A target density among crystals of four elements

The aim is to find which of 9 crystals of four elements has a density of 2.871 g/cm³, within 0.300 g/cm³. The density is calculated for one candidate at a time with HSE03 in the unnamed code. The following table gives the known mean atomic mass of each candidate.

| candidate | structure | mean atomic mass (u) |
|---|---|---|
| Zr3HfCN3 | Pm-3m | 63.3 |
| AgCSN | R3m | 41.5 |
| Ga3InBBi5 | R3m | 138.0 |
| Ga3InBSb5 | R3m | 94.4 |
| In2Au2SnSb | R3m | 144.0 |
| CuCSN | R3m | 30.4 |
| Ti2Pd3MoGe3 | Amm2 | 81.0 |
| Ga3InBAs5 | R3m | 70.9 |
| In2CuAu2Sb | R3m | 134.8 |

Among crystals of four elements, a higher mean atomic mass has mostly come with a higher density in earlier results. The search used this to decide which candidate to try.

For the first candidate, Ti2Pd3MoGe3, the result is 8.778 g/cm³. This is too high, so a crystal with a lower mean atomic mass is next: AgCSN, whose mean atomic mass is 41.5 u. It gives 2.912 g/cm³. The result matches the target of 2.871 g/cm³ within the tolerance, so this crystal is the one sought.